Sought: the strain along a shortest lattice vector under uniaxial stress that gives Sb2S3 (single layer) a mean nearest-neighbour distance of 2.6926 Å, within 0.0009 Å. All runs were made with PBEsol in VASP. No settings other than 0, +1.2, +2.4 and +4.8 % were considered in the calculations.

A first run is made at 0 %. It gives 2.6953 Å. A value that was too high was obtained in the first run, which used one of the two extreme settings. The remaining candidates all lay on one side, and +1.2 % was taken next. The result was 2.6909 Å. Although 2.6926 Å is bracketed by the results for 0 % and +1.2 %, which are neighbouring settings, neither result is close enough to it. No finer setting is available. The best result is 2.6909 Å, for +1.2 %, and linear interpolation puts the target at about +0.7 %.